At what pressure does the volume per atom of ZrO2 (P4_2/nmc) reach 10.59 Å³, within 0.06 Å³? We answer this with PBEsol calculations in the unnamed plane-wave code. The calculations can be done at 0, 9, 15 and 30 GPa. No other settings are available.

Our first setting is 0 GPa. It gives 11.09 Å³. The last value was too high. Since pressure lowers the volume per atom, the right move is toward 15 GPa. The result there is 10.36 Å³. A straight line through the last two points meets the target at roughly 10.3 GPa. So we try 9 GPa next. The result is 10.62 Å³. That falls within the tolerance. We are done after three runs.

All the runs above are gathered in the next table. The order is the order in which they were run.

| pressure (GPa) | volume per atom (Å³) |
|---|---|
| 0 | 11.09 |
| 15 | 10.36 |
| 9 | 10.62 |